**Effect of share of Bi replaced by Sb on the density of Bi6Te5Se (P3m1)**

Sought here is the share of Bi replaced by Sb at which Bi6Te5Se (P3m1) attains a density of 7.2 g/cm³, within 0.1 g/cm³, as calculated with PBE+D4 in VASP 6.6.1. Runs are restricted to 0, 16.7, 66.7, 83.3 and 100 %, and no intermediate settings can be computed.

At 0 %, the first run gives 8.3 g/cm³.

Because the opening run already used the outermost setting and came out too high, the search could move in one direction only. The next run used 66.7 %, with the result 7.2 g/cm³. That is close enough to 7.2 g/cm³, so the search stops after two runs.